# Finding the biaxial strain in the (100) plane that gives MgCo2O4 (Pmmn) a wanted band gap

We want the band gap of MgCo2O4 (Pmmn) to be 1.404 eV, within 0.004 eV, and vary the biaxial strain in the (100) plane to get there. The calculations use r2SCAN in the unnamed code. The available settings are -3.6, -2.4, -1.2 and 0 %. Runs at other values are not possible.

The first run, at 0 %, gives 1.454 eV.

First run: extreme setting, value too high. Only the settings on one side remain, so -2.4 % comes next. Result: 1.405 eV. With this, the target 1.404 eV is met within the tolerance. The search is complete.